Which of the crystals that contain tantalum has the wanted formation energy

The target is a formation energy of -0.97 eV/atom, within 0.10 eV/atom. There are 13 crystals that contain tantalum to choose from. Candidates are calculated one by one, using PBEsol in VASP.

For each candidate, the mean atomic mass is known in advance. It is shown below.

| candidate | structure | mean atomic mass (u) |
|---|---|---|
| TaNbS5 | Pmm2 | 62.02 |
| Ta2NbP3 | P-62c | 91.29 |
| Ta2NbCN2 | P-6m2 | 82.47 |
| TaNbAl2O8 | P2 | 37.98 |
| Y3Ta2Al3O14 | C2 | 42.43 |
| TaPtSi | half-Heusler | 134.71 |
| TaVCo6 | P-6m2 | 73.19 |
| Sr2TaGaO6 | Fm-3m | 52.19 |
| ZrTa2NiSi4 | Pm | 78.02 |
| HfTa3Se5O3 | Pmm2 | 97.02 |
| TaNbO4 | Cmmm | 56.31 |
| TaNbCu6Te8 | P-42m | 104.75 |
| Li16Ta2N8O | R-3 | 22.26 |

For crystals that contain tantalum, earlier results link two properties. When the mean atomic mass is higher, the formation energy is mostly higher. The search follows this trend. The first calculation is for TaNbCu6Te8. It gives a formation energy of -0.24 eV/atom. Too high. The next candidate needs a lower mean atomic mass. That is Ta2NbCN2, at 82.47 u. Its result is -1.03 eV/atom. That is close enough to -0.97 eV/atom. So this crystal is the answer. It took two runs.